I have 11 crystals that contain silicon to choose from, and I want one with a formation energy of -0.7879 eV/atom within 0.0600 eV/atom. I compute the formation energy for one candidate at a time, with PBEsol in Quantum ESPRESSO.

The candidates are listed below with their known values of mean atomic mass.

| candidate | structure | mean atomic mass (u) |
|---|---|---|
| Si3Ge2SnC2 | Cm | 47 |
| ZrCuSiP | P4/nmm | 53 |
| ScSi | Cmcm | 37 |
| Pt3IrSi4 | Pm | 111 |
| CoCuSi2 | Pmn2_1 | 45 |
| TiCo6Si2Ge4 | P-6m2 | 58 |
| SiGe2SnO8 | P2/m | 35 |
| Si9Sn7 | R3m | 68 |
| Hf3Si3N8 | C2 | 52 |
| Ti2SiPb | P-6m2 | 83 |
| Ti3Co2NiSi3 | Amm2 | 45 |

Earlier results for crystals that contain silicon show that those with a higher mean atomic mass mostly have a higher formation energy, and I used this to guide my choice.

1. Starting with SiGe2SnO8, I get -1.9226 eV/atom for the formation energy.
2. The value is too low. So the next pick is Si9Sn7, whose mean atomic mass is higher, at 68 u. It gives 0.1522 eV/atom.
3. A straight line through the last two results puts the target at a mean atomic mass of about 53 u. Of the remaining candidates, ZrCuSiP comes nearest (53 u), and it gives -0.8195 eV/atom.

This crystal is the one that matches the target of -0.7879 eV/atom, so the search is complete.